**A crystal with the wanted shear modulus among crystals of space group Immm**

Goal: find which of 9 crystals of space group Immm has a shear modulus of 95 GPa, within 4 GPa. Candidates are calculated one at a time with PET-OMat-S in UPET.

Earlier calculations have already provided the volume per atom of every candidate:

| candidate | volume per atom (Å³) |
|---|---|
| FeCoNi5Pt | 11.638 |
| Ni3Ru2Si10 | 14.063 |
| ScIn2N3 | 12.564 |
| Lu2WMoO8 | 12.998 |
| AlCo2Rh | 12.404 |
| ZrNbB4 | 9.792 |
| Ca2CoO3 | 12.527 |
| Mg2MnSe3 | 20.694 |
| Sc2AlN3 | 10.603 |

Among crystals of space group Immm, a larger volume per atom has mostly gone with a lower shear modulus in earlier results, and the choice follows this. The first candidate is Sc2AlN3, with a shear modulus of 146 GPa. Too high. We move to a larger volume per atom and take Ni3Ru2Si10 (14.063 Å³), which gives 40 GPa. A straight line through the last two results meets the target at a volume per atom of about 12.268 Å³, so we calculate AlCo2Rh, the nearest remaining at 12.404 Å³, and get 79 GPa. A straight line through the last two results puts the target at a volume per atom of about 11.723 Å³. Of the remaining candidates, FeCoNi5Pt comes nearest (11.638 Å³) and gives 93 GPa. This crystal fits the target within tolerance, so the search stops here.